This search seeks the biaxial strain in the (10-10) plane for which the band gap of SiO2 (P6_322) equals 5.45 eV within 0.02 eV. All runs are WC calculations in Quantum ESPRESSO. All crystal structures had previously been relaxed using PBE. Only the settings -1.2, 0, +1.2 and +2.4 % are available for calculation.

A first calculation at 0 % gives 5.56 eV. Too high a value results. A second run at +2.4 % is made to find the direction and gives 5.42 eV.

The target is bracketed by the runs at 0 % and +2.4 %. The run at +1.2 % yields 5.50 eV. The search stops at the neighbouring settings +1.2 % and +2.4 %. The target of 5.45 eV lies between the two results. Neither of them is within the tolerance. We report +2.4 % as the closest, with 5.42 eV. A straight-line estimate between the two gives about +1.9 %.